At what biaxial strain in the (0001) plane does the volume per atom of TiNbAlC (P-6m2) come to 13.718 Å³ (within 0.020 Å³)? To find out, we ran PBEsol calculations in VASP 6.6.1. The available settings are -1, -0.5, 0, +0.5 and +1 %, and no others can be run.

The first run, at 0 %, gives 13.908 Å³. So far the result is too high. The physics helps here: stretching a crystal usually gives it more volume. Following that, we go to -0.5 %, which gives 13.815 Å³. A straight line through the last two runs reaches the target at about -1.02 %. The nearest available setting is -1 %, which gives 13.720 Å³. This falls inside the tolerance, so the search is finished.